**Which of the crystals that contain scandium has the wanted mean nearest-neighbour distance**

Problem: which of the 10 crystals that contain scandium has a mean nearest-neighbour distance of 2.48 Å, to within 0.01 Å? The mean nearest-neighbour distance is calculated with PBE in Quantum ESPRESSO, one candidate at a time.

The mean atomic mass, already known for each candidate, is listed below.

```
candidate            mean atomic mass (u)
Y3Sc2InN6 (P3m1)                     46.3
ScMn5Sn2C2 (I4/mmm)                  58.1
Sc3AlO6 (R3)                         25.8
ScZr3N4 (Pm-3m)                      46.8
LuScS3 (R-3c)                        63.2
Sc3InO6 (Cm)                         34.6
Sc2AlGaN4 (C2/m)                     30.3
ScTaC2 (R-3m)                        62.5
Y3Sc2BN6 (P3m1)                      37.6
ScInCu2O4 (P-31m)                    43.9
```

In earlier results for crystals that contain scandium, the mean atomic mass and mean nearest-neighbour distance mostly rise together, a higher mean atomic mass going with a larger mean nearest-neighbour distance. This shapes the choice.

We begin with Sc3AlO6, which gives 1.99 Å.

Since the value falls short of the target, we choose a higher mean atomic mass: LuScS3 (63.2 u), which gives 2.48 Å.

The result agrees with the target of 2.48 Å within the tolerance, so this is the crystal sought.